**The density of RuBiO3 (R3c) as a function of strain along [0001] under uniaxial stress**

We searched for the strain along [0001] under uniaxial stress that brought the density of RuBiO3 (R3c) to 10.32 g/cm³, to within 0.01 g/cm³, using PBEsol calculations in VASP 6.6.1. Only a fixed set of settings was available for the simulations: -4.5, -3, -1.5 and 0 %.

Starting at 0 %, the calculation returned 10.09 g/cm³. With the current value too low, the search drew on a basic fact: stretching a crystal usually lowers its density. Following it, the next run was made at -3 % and gave 10.25 g/cm³.

A linear estimate from the last two runs put the target near -4.3 %, so the run was made at -4.5 %, the closest setting available. It gave 10.32 g/cm³. This matched 10.32 g/cm³ closely enough, and the search was complete.